Screening point defects in crystals that contain silicon for a target value of substitution energy

Which of 11 point defects in crystals that contain silicon has a substitution energy of 2.705 eV, within 0.100 eV? Calculations with SevenNet-l3i5 in SevenNet answer this, one candidate at a time. As a starting point, the following table lists the change in volume per atom for each candidate, as known from earlier calculations.

```json
[
  {"candidate": "Si9Ge", "crystal structure": "R3m", "defect": "Bi-doped, cell of 40 atoms", "change in volume (%)": 1.76},
  {"candidate": "SiGe", "crystal structure": "P-6m2", "defect": "N-doped, +0.8% biaxial strain in the (0001) plane, cell of 36 atoms", "change in volume (%)": -2.00},
  {"candidate": "ScCuSi", "crystal structure": "P-62m", "defect": "Ti-doped, cell of 27 atoms", "change in volume (%)": -1.31},
  {"candidate": "WSiC2", "crystal structure": "P3m1", "defect": "In-doped, cell of 32 atoms", "change in volume (%)": 2.12},
  {"candidate": "RuSi", "crystal structure": "CsCl type", "defect": "Sb-doped, cell of 32 atoms", "change in volume (%)": 1.99},
  {"candidate": "Si", "crystal structure": "diamond", "defect": "N-doped, cell of 54 atoms", "change in volume (%)": -1.66},
  {"candidate": "Pd2Si", "crystal structure": "Pnma", "defect": "Au-doped, cell of 24 atoms", "change in volume (%)": 1.23},
  {"candidate": "Si3GePb3C5", "crystal structure": "P3m1", "defect": "Sb-doped, cell of 36 atoms", "change in volume (%)": -0.97},
  {"candidate": "Co8Si7Ge", "crystal structure": "R3", "defect": "Ni-doped, cell of 32 atoms", "change in volume (%)": 0.32},
  {"candidate": "Ti3WSi8", "crystal structure": "Amm2", "defect": "Al-doped, cell of 48 atoms", "change in volume (%)": 0.15},
  {"candidate": "SiGe2Sn3N8", "crystal structure": "Imm2", "defect": "Bi-doped, cell of 28 atoms", "change in volume (%)": 4.12}
]
```

Previous calculations on point defects in crystals that contain silicon indicate that the substitution energy is mostly higher where the change in volume per atom is larger. This relation, limited to point defects in crystals that contain silicon, is used to choose the next candidate.

For the first candidate, Ni-doped Co8Si7Ge, the substitution energy is found to be 0.281 eV. This is too low, so a crystal with a larger change in volume per atom comes next: Bi-doped SiGe2Sn3N8, whose change in volume per atom is 4.12 %. It gives 2.662 eV. With this value inside the tolerance, the crystal in question has been found.